Finding the pressure that gives NaF (rock salt) a target mean nearest-neighbour distance

The task is to find the pressure that gives NaF (rock salt) a mean nearest-neighbour distance of 2.2919 Å, to within 0.0040 Å. The runs use PBEsol in VASP. Calculations are available only at the following settings: 0, 1.5, 3, 4.5 and 6 GPa.

We start at 0 GPa and obtain 2.3141 Å. The value so far is too high. Since pressure usually brings the atoms closer together, the next run moves to 1.5 GPa, which gives 2.2924 Å. The result is close enough to the target of 2.2919 Å, and the search stops here.